Among 8 crystals of space group Amm2, the target is a Debye temperature of 310 K to within 10 K. Calculations use MACE-MPA-0 in MACE and treat one candidate at a time. The mean atomic mass of each candidate is already known and listed below.

| candidate | mean atomic mass (u) |
|---|---|
| Al2In6SbAs7 | 86.8 |
| Ta3Nb3Al4 | 92.9 |
| Nb3CN2 | 53.1 |
| KScNb2O6 | 36.6 |
| Ti3CoPd2Ge3 | 70.4 |
| Cu6SbAsSe8 | 75.6 |
| Al3BP3N | 24.8 |
| Li8ZrSnO8 | 21.9 |

Among crystals of space group Amm2, a higher mean atomic mass has mostly gone with a lower Debye temperature in earlier results, and the search uses this as a guide.

The search begins with Al3BP3N, which gives 567 K. Above target, so the search moves to Cu6SbAsSe8, with a higher mean atomic mass (75.6 u), and obtains 198 K. A linear estimate from the last two results points to a mean atomic mass near 60.2 u. The closest remaining candidate is Nb3CN2, at 53.1 u, with 497 K. A straight line through the last two results puts the target at a mean atomic mass of about 67.2 u. Of the remaining crystals, Ti3CoPd2Ge3 comes nearest (70.4 u) and gives 390 K. After four runs, the search ends without a match. The results and the guiding rule place the required mean atomic mass between 70.4 u and 75.6 u, but no untried candidate falls in that interval. The nearest value came from Ti3CoPd2Ge3, with 390 K.